We want the biaxial strain in the (11-20) plane at which S (P3_121) has a band gap of 1.597 eV, give or take 0.010 eV. The runs below use PBE+D3(BJ) in the unnamed code. The choice is limited to 0, +0.8, +1.6 and +2.4 %, so any answer has to be one of those.

Starting at 0 %, the run gives 1.757 eV.

Too high on the first try, and that try was already at one end of the range. So the remaining candidates all lie on one side, and the next run uses +1.6 %, giving 1.599 eV.

That meets the target within the tolerance, and the search ends here.